**Screening crystals of space group P-6m2 that contain selenium for a target density**

Using PBE in SIESTA, we calculate the density of 10 crystals of space group P-6m2 that contain selenium in sequence until one reaches 4.47 g/cm³ within 0.10 g/cm³.

The table lists each candidate with its known mean atomic mass.

| candidate | mean atomic mass (u) |
|---|---|
| Y2MgSe4 | 74.00 |
| Ti2SeS | 51.69 |
| K2SeO | 43.29 |
| Mg3Te2Se | 67.85 |
| Na6SeC | 28.62 |
| Li2SeO | 27.21 |
| Na2SeO | 35.24 |
| AlGaIn2Se6 | 80.02 |
| Rb2HfCdSe4 | 97.22 |
| Ba2Ag2SeC | 96.90 |

The choice of the next candidate follows a trend seen in earlier results for crystals of space group P-6m2 that contain selenium: a higher mean atomic mass mostly accompanies a higher density. For Ba2Ag2SeC, the first candidate, the density comes out as 6.28 g/cm³. The value is too high. Next comes Mg3Te2Se, with a lower mean atomic mass of 67.85 u, giving 4.40 g/cm³. No further candidates need to be examined, since this crystal meets the tolerance.